The question is which pressure brings the mean nearest-neighbour distance of BiSbTe3 (R3m) to 3.0278 Å, within 0.0030 Å. Calculations with PBE+D3(BJ) in Quantum ESPRESSO answer it. The set of possible settings is limited to 0, 1.5, 3 and 4.5 GPa.

The search starts at 4.5 GPa. The result is 3.0102 Å. The value so far is too low. It is known that pressure usually brings the atoms closer together. This points to 3 GPa. The run there gave 3.0264 Å. The value falls inside the tolerance. The search took two runs in all.